Crystals that contain phosphorus: screening for a target elastic constant C11

Our aim is a crystal with an elastic constant C11 of 171.1 GPa, within 10.0 GPa, among 13 crystals that contain phosphorus. We calculate candidates one after the other with r2SCAN in GPAW.

The candidates and their volumes per atom, known from earlier calculations, appear in the table.

```
candidate             volume per atom (Å³)
CdGeP2 (I-42d)                        22.5
KSnP (P6_3mc)                         29.5
GaP (Pa-3)                            18.9
ZrCoP (half-Heusler)                  15.2
Al3In3As5P (P3m1)                     25.1
PtP2 (Pa-3)                           15.7
AlGaInP3 (P3m1)                       22.2
NaLi2P (Heusler)                      15.2
Al3Ga3As5P (P3m1)                     22.5
YGaP2 (P-4m2)                         25.7
ZnBeGeSnP4 (I-4)                      20.0
NbFeP (half-Heusler)                  14.1
Ga3InAsP3 (P3m1)                      22.4
```

The choice follows a trend from earlier results for crystals that contain phosphorus: where the volume per atom is larger, the elastic constant C11 is mostly lower. The search begins with KSnP. Its elastic constant C11 is 70.9 GPa. The last value lies below the target, so the next candidate needs a smaller volume per atom. We choose YGaP2 (25.7 Å³), which gives 107.7 GPa. A linear estimate from the last two results suggests a volume per atom of roughly 19.2 Å³. The closest remaining candidate is GaP, with 18.9 Å³, whose calculation yielded 166.9 GPa. This crystal is the one the search looks for, so it ends here.